We want to find the pressure at which SiGe (P3m1) has a volume per atom of 21.23 Å³, give or take 0.04 Å³. The runs use PBEsol in GPAW. Only the following settings are available for runs: 0, 1, 2 and 3 GPa.

At 0 GPa, the first calculation comes out at 21.46 Å³.

Running 2 GPa next gives 20.97 Å³. This setting was chosen because the value was too high and pressure lowers the volume per atom.

From the last two runs, a linear estimate lands at about 0.9 GPa. The closest setting we have is 1 GPa. There the value is 21.21 Å³.

That is close enough to 21.23 Å³, and the search ends after three runs.